**Locating a crystal with a set density among crystals of the CdI2 type**

Among 11 crystals of the CdI2 type, one with a density of 18.427 g/cm³ (tolerance 0.400 g/cm³) is sought. Candidates are calculated one by one using PBEsol in CP2K.

For guidance, the mean atomic mass of each candidate is known and tabulated here.

```
candidate	mean atomic mass (u)
NbMo2	94.94
Nb2C	65.94
PdTe2	120.54
AuPt2	195.71
V2C	37.96
WMo2	125.25
PtTe2	150.09
Ta2C	124.64
Hg2H	134.06
W2C	126.56
Ag2H	72.25
```

Guiding rule, from earlier results for crystals of the CdI2 type: the mean atomic mass and the density mostly rise together, so a higher mean atomic mass points to a higher density.

First candidate: V2C. Calculated density: 5.916 g/cm³. Below target. The next candidate, PtTe2, has a higher mean atomic mass of 150.09 u and returns 9.896 g/cm³. The value falls short of the target. Next is AuPt2, which has a higher mean atomic mass (195.71 u). Result: 20.775 g/cm³. Search stopped. Judging by the results and the rule that guided the search, the mean atomic mass of the wanted crystal should lie between 150.09 u and 195.71 u. None of the candidates left untried has a mean atomic mass in that range. The closest result came from AuPt2, at 20.775 g/cm³. In total, three runs were made.